We look for the pressure that gives SrHf2SnO6 (P4/mmm) a lattice parameter c of 8.18 Å, within 0.01 Å. Each run is a PBEsol calculation in GPAW. Runs were possible at a fixed set of settings only. These were 0, 2, 4 and 6 GPa.

The search begins at 0 GPa, with a result of 8.23 Å. The current value is too high. Here the physics helps, since pressure usually shortens the lattice parameters. The next setting is therefore 4 GPa. It gives 8.17 Å. That meets the target of 8.18 Å, so the search is over. An interpolation between the runs puts the exact value of 8.18 Å at about 3.33 GPa.